The question is at which strain along [001] under uniaxial stress the uniaxial stress of MnCo4Ni3 (P-4m2) reaches 1.56 GPa, within 0.30 GPa. Calculations with PBE in Quantum ESPRESSO answer it. Calculations are available only at -2, -1, +1 and +2 %, so the answer must be chosen from these settings.

Starting at -2 % gives -3.02 GPa.
Because more stretching needs more tensile stress, a value that is too low calls for a move to -1 %. That setting gives -1.47 GPa.
The last two points, joined by a straight line, meet the target at roughly +1.0 %. The closest available setting is +1 %, with a result of 1.63 GPa.
This meets the target of 1.56 GPa within the tolerance, and no further runs are needed.